Target mean nearest-neighbour distance for ScAlN2 (I4_1/amd) through adjustment of the biaxial strain in the (001) plane

The target is a mean nearest-neighbour distance of 2.019 Å for ScAlN2 (I4_1/amd), with a tolerance of 0.001 Å. We vary the biaxial strain in the (001) plane and calculate each setting with PBEsol in VASP 6.6.1. We can run the calculation at -0.8, 0, +0.8 and +1.6 %, and at no other setting.

The first run, at 0 %, gives 2.037 Å. The value is above the target. With only one point we cannot tell the direction, so we try -0.8 % next and get 2.041 Å. The last step went the wrong way, so we try +1.6 %, on the other side. It gives 2.019 Å. Since this is within the tolerance, we stop here.